# Selecting one of the crystals of four elements by its longitudinal speed of sound

This experiment searches 13 crystals of four elements for a longitudinal speed of sound of 6.4 km/s, allowing 0.1 km/s either way. Each candidate is calculated separately with PET-OMat-S, using UPET. The mean atomic mass of each candidate is already known and is listed below.

| candidate | structure | mean atomic mass (u) |
|---|---|---|
| NbNiWSi6 | I4mm | 55.99 |
| ZnSiAsP | R3m | 49.84 |
| SrRuNO2 | P4/mmm | 46.94 |
| Al2CuAsTe2 | I-4m2 | 74.61 |
| VAl2BiO6 | R3 | 40.99 |
| ZnIn2Te3Se | Cm | 108.11 |
| Pb8TeSe3S4 | Pm | 134.40 |
| MnFe2Ni5Pd4 | Pmm2 | 73.81 |
| Zr3Hf2NbN6 | P3m1 | 67.30 |
| BaSrPCl | P4/mmm | 72.84 |
| V2NiPtSi2 | R3m | 68.64 |
| Zn2HgTe2Se | I-4m2 | 110.92 |
| AlNiPdBi | Pmn2_1 | 100.27 |

Earlier results for crystals of four elements show that those with a higher mean atomic mass mostly have a lower longitudinal speed of sound. This guides the choice of the next candidate.

The first run is for ZnSiAsP and gives 5.1 km/s. Since the value is too low, the next crystal should have a lower mean atomic mass. The choice is VAl2BiO6, at 40.99 u, and it yields 6.5 km/s. This crystal is the one that was looked for, so the search ends here.